**Search of crystals that contain silver for a given density**

Among 8 crystals that contain silver, one with a density of 9.2 g/cm³, within 0.3 g/cm³, is sought. Candidates are calculated one at a time with PBEsol in Quantum ESPRESSO.

The mean atomic mass of each candidate is already known:

```
candidate         mean atomic mass (u)
CaAg2Pt3 (Cmmm)                  140.2
SrAg2Te2 (P-3m1)                 111.7
CuAgS (Cmcm)                      67.8
Ag5Au4Sn3 (P3m1)                 140.3
CoCu2Ag2 (R3m)                    80.4
AlAgTe2 (P-4m2)                   97.5
KAgWCl6 (F-43m)                   60.4
CsAgClF (P4/mmm)                  73.8
```

Among crystals that contain silver, those with a higher mean atomic mass have mostly had a higher density in earlier results, and the choice of candidates follows this. AlAgTe2 comes first and gives 5.4 g/cm³. To bring the value up, CaAg2Pt3 with a higher mean atomic mass (140.2 u) is calculated next: 12.4 g/cm³. By a straight line through the last two results, the target lies at a mean atomic mass of about 120.7 u. SrAg2Te2 (111.7 u) is nearest and yields 6.6 g/cm³. Mean atomic mass of the wanted crystal, as inferred from the results and the search rule: between 111.7 u and 140.2 u. No untried candidate lies in this range, so the search stops here. The closest value, 6.6 g/cm³, belongs to SrAg2Te2.